## Selecting among crystals that contain tantalum by density of states near the Fermi level

This section follows a search through 10 crystals that contain tantalum for a density of states near the Fermi level of 1.06 states/eV per atom, with a tolerance of 0.04 states/eV per atom, where each candidate was calculated in turn with PBE in Quantum ESPRESSO 7.5. Previous calculations supply the mean nearest-neighbour distance for all candidates, listed in the table that follows.

| candidate | structure | mean nearest-neighbour distance (Å) |
|---|---|---|
| TaSiC2 | P3m1 | 1.975 |
| TaNbAl2 | Heusler | 2.793 |
| TaC | rock salt | 2.238 |
| Ta2Si | I4/mcm | 2.608 |
| TaAl2Pt | I4/mmm | 2.815 |
| TaNb | Cmmm | 2.868 |
| Ta2S5 | Cmmm | 2.392 |
| TaNbPtRu5 | Pmm2 | 2.743 |
| TaIrSi2 | Pmn2_1 | 2.541 |
| TaNb2 | Fmmm | 2.868 |

Earlier results for crystals that contain tantalum show that those with a larger mean nearest-neighbour distance mostly have a higher density of states near the Fermi level, and this guided the choice of candidates.

Starting with TaIrSi2, the calculation yields 0.40 states/eV per atom.

Since the result lies below the target, the next candidate has a larger mean nearest-neighbour distance. It is TaNb, at 2.868 Å, and it gives 1.43 states/eV per atom.

A linear estimate from the two latest results places the target near a mean nearest-neighbour distance of 2.751 Å, so TaNbPtRu5, whose mean nearest-neighbour distance of 2.743 Å is the closest among those remaining, is next. It gives 0.96 states/eV per atom.

A linear estimate based on the last two results suggests a mean nearest-neighbour distance of about 2.770 Å. The nearest remaining candidate is TaNbAl2, at 2.793 Å, with a result of 1.05 states/eV per atom.

This is the crystal that was sought, and the search ends here.